The pressure that gives YNbO4 (P-4m2) a chosen mean nearest-neighbour distance

The question here is at which pressure the mean nearest-neighbour distance of YNbO4 (P-4m2) reaches 2.094 Å, within 0.001 Å. It is answered with r2SCAN calculations in VASP 6.6.1. For this question the available runs cover 0, 5, 10, 15 and 20 GPa only.

At 5 GPa, the starting point, the calculation yields 2.089 Å. The value so far is too low, and since pressure usually brings the atoms closer together, the next setting to try is 0 GPa, which gives 2.093 Å. The value is close enough to the target of 2.094 Å, which ends the search after two runs.